The density of Li2TaNbO6 (Amm2) as a function of pressure: locating a target value

Aim of this experiment: find the pressure that brings the density of Li2TaNbO6 (Amm2) to 4.998 g/cm³ (tolerance 0.050 g/cm³). Method: PBEsol, as implemented in VASP 6.6.1. The runs can only be carried out at the following settings: 0, 5, 10 and 20 GPa.

At 0 GPa, the first calculation gives 4.577 g/cm³. Known from physics: pressure raises the density. With the current value too low, the search moves to 10 GPa and obtains 5.138 g/cm³. Since the results at 0 GPa and 10 GPa bracket the target, the next run is at 5 GPa, in between. Result: 4.877 g/cm³. The search ends without a match. The settings 5 GPa and 10 GPa are neighbours, and the target of 4.998 g/cm³ lies between their results, but neither result is within the tolerance. The closer of the two is 5 GPa, with 4.877 g/cm³. A straight line between the two results reaches the target at about 7.3 GPa.